Tuning the maximum atomic spin moment of CoAs (Pnma) through the biaxial strain in the (001) plane

Using PBE in VASP, we look for the biaxial strain in the (001) plane that brings the maximum atomic spin moment of CoAs (Pnma) to 0.20 μB, within 0.01 μB. We're limited here, because the only settings available for a run are -3, -1.5, 0, +1.5 and +3 %.

Our opening run at 0 % yields 0.26 μB. Too high, but one run alone doesn't show the direction, so we try −1.5 % next and get 0.29 μB.

Drawing a straight line through the last two points puts the target near +3.0 %, so we go to +3 %, the closest available setting, and get 0.05 μB. Now we know the target sits between 0 % and +3 %, so we try +1.5 %, which lies between them, and get 0.20 μB. That is within the tolerance of the target, so the search stops here.